# The band gap across sheets that contain selenium: a search for one value

We search 9 sheets that contain selenium for a band gap of 0.63 eV, within 0.03 eV, calculating one candidate at a time with RPBE+D3 in GPAW.

Previous calculations supply the mean nearest-neighbour distance for all candidates, which the table shows.

```json
[
  {"candidate": "GeSn3Se4S4", "form": "single layer", "mean nearest-neighbour distance (Å)": 2.58},
  {"candidate": "GeSnSe2S2", "form": "single layer", "mean nearest-neighbour distance (Å)": 2.54},
  {"candidate": "SnSeS", "form": "single layer", "mean nearest-neighbour distance (Å)": 2.66},
  {"candidate": "GeSeS", "form": "single layer", "mean nearest-neighbour distance (Å)": 2.50},
  {"candidate": "Bi2Te2Se", "form": "single layer", "mean nearest-neighbour distance (Å)": 3.04},
  {"candidate": "SnSe2", "form": "2 layers", "mean nearest-neighbour distance (Å)": 2.75},
  {"candidate": "Ge3SnSe4S4", "form": "single layer", "mean nearest-neighbour distance (Å)": 2.53},
  {"candidate": "SbAsTe2Se", "form": "single layer", "mean nearest-neighbour distance (Å)": 2.90},
  {"candidate": "InSbTe2Se", "form": "single layer", "mean nearest-neighbour distance (Å)": 2.95}
]
```

Earlier results on sheets that contain selenium point to a trend: where the mean nearest-neighbour distance is larger, the band gap is mostly larger. This trend guides the choice.

1. We start with SnSeS, whose band gap comes out at 1.03 eV.
2. The value is too high. Next comes GeSeS, whose mean nearest-neighbour distance of 2.50 Å is smaller, and it gives 0.20 eV.
3. A straight line through the last two results puts the target at a mean nearest-neighbour distance of about 2.58 Å. Of the candidates left, GeSn3Se4S4 comes nearest (2.58 Å), and it gives 0.62 eV.

This is the crystal we are looking for, so the search stops here.